We look for the biaxial strain in the (001) plane at which Fe5Co3 (Im-3m) has a mean nearest-neighbour distance of 2.456 Å, within 0.001 Å, and run EAM calculations in LAMMPS to find it. The workflow accepts only -0.8, 0, +0.8 and +1.6 % as settings, so the answer has to come from this list.

Starting at 0 %, we obtain 2.459 Å.

With the value too high, we turn to -0.8 %, because stretching a crystal usually moves its atoms apart. This run gives 2.456 Å. That is close enough to the target of 2.456 Å, and the search ends.